At which isotropic strain does the band gap of C (diamond) reach 4.50 eV, within 0.03 eV? We answer this with r2SCAN calculations in the unnamed plane-wave code. Keep in mind that runs can be done at -5.36, -1.7, 0 and +3.17 % and nowhere in between.

At 0 %, the first result is 4.36 eV. The result lies below the target. A second run at −5.36 % shows which way to go: it gives 4.77 eV. From the last two runs, a linear estimate puts the target at about −1.8 %. At −1.7 %, the nearest available setting, the result is 4.49 eV. This is within the tolerance, so the search stops here.